Finding the biaxial strain in the (100) plane that gives W2Mo2TeSe7 (Cm) a chosen band gap

For W2Mo2TeSe7 (Cm), the question is which biaxial strain in the (100) plane brings the band gap to 1.015 eV within 0.006 eV. Calculations with r2SCAN+rVV10 in VASP were used to find out. It should be said that runs could only be carried out at -0.75, 0, +0.75 and +1.5 %, and no intermediate settings were considered.

I started at +1.5 %, which gives 0.780 eV. The first run used the setting at one end of the available range, and the value it gave was too low. This meant that only the settings on one side of it were left to try, so the next run used +0.75 %, which gave 0.910 eV.

A linear estimate from the last two runs puts the target at roughly +0.14 %, so the next run was at 0 %, the closest setting available. It gives 0.997 eV. Since the last step did not go far enough, the next run was at -0.75 %, further on. The result is 1.028 eV. The search found no setting within the tolerance. The results for -0.75 % and 0 %, which are neighbours, lie on either side of the target of 1.015 eV. Of these, -0.75 % is closer, with 1.028 eV. By linear interpolation, the target would be reached at about -0.44 %.